Which of the 13 crystals of four elements has a band gap of 2.9 eV, to within 0.1 eV? The band gap is calculated for one candidate at a time with LDA in GPAW. The geometries used here were obtained from an earlier relaxation with PBE.

The candidates, with their known values of mean atomic mass, are as follows.

| candidate | structure | mean atomic mass (u) |
|---|---|---|
| Hf2Nb4B3C2 | C2 | 71.4 |
| Ta2Au2P3Cl3 | Amm2 | 95.5 |
| Mg2ScTaO6 | Pmm2 | 37.1 |
| Ba2BiSbO6 | R-3 | 70.1 |
| Sr2ZrIrO6 | P4/mmm | 55.5 |
| Sr2HfPbO6 | Pmm2 | 65.7 |
| NaSnIBr2 | P4/mmm | 85.7 |
| K2CdSiSe4 | I-4 | 66.8 |
| ScBiTeO2 | I4mm | 82.7 |
| CsRbLi4Cl6 | C2/m | 38.2 |
| NaLi2Cu3Cl6 | P31m | 36.7 |
| Si2GeSnO8 | P1 | 31.3 |
| Ca4Ag2PbBi | R-3m | 99.0 |

For crystals of four elements, earlier calculations indicate that a smaller band gap mostly accompanies a higher mean atomic mass. The candidates are ranked accordingly.

1. We begin with Ba2BiSbO6, which gives 1.7 eV.
2. The last result is short of the target, so the search moves to Sr2ZrIrO6, which has a lower mean atomic mass (55.5 u). It returns 0.0 eV.
3. This goes against expectation: Sr2ZrIrO6 brings the value further from the target, so factors other than the mean atomic mass play a part. The search proceeds. Since the value is too low, Si2GeSnO8 is tried next because of its lower mean atomic mass of 31.3 u. Its result is 2.9 eV.

With this result inside the tolerance, the crystal sought has been found.